At which biaxial strain in the (0001) plane does MoSi2 (P6_222) reach a volume per atom of 13.87 Å³, to within 0.05 Å³? This is settled by PBEsol calculations run in GPAW. Runs can be done at 0, +1.2, +2.4 and +3.6 % only.

First run at +3.6 %: 13.96 Å³. Because stretching a crystal usually gives it more volume, a value that is too high means stepping toward +1.2 %. Result: 13.49 Å³. The target lies between the results at +1.2 % and +3.6 %, so the next run is at +2.4 %, between the two. It gives 13.73 Å³. Closing this search with no hit. Best result is 13.96 Å³ from +3.6 %. The target, 13.87 Å³, falls between the results for the adjacent settings +2.4 % and +3.6 %, and a straight line between them would reach it near +3.1 %.